Runs at different values of the pressure were performed with PBE in the unnamed code in order to bring the shortest interatomic distance of HgSe (zinc blende) to 2.71 Å, within 0.01 Å. The set of settings for which runs are possible is limited to 0, 2.1, 4.5 and 22.5 GPa.

The first calculation, at 4.5 GPa, gives 2.63 Å.

Because pressure usually brings the atoms closer together, and the current value is too low, the search was moved to 2.1 GPa. There, 2.67 Å was obtained.

Assuming a linear dependence between the last two points, the target would be reached at about -0.3 GPa. At 0 GPa, the nearest setting available, 2.71 Å is obtained.

Since the deviation from 2.71 Å is within the tolerance, this setting was accepted and the search was terminated after three runs.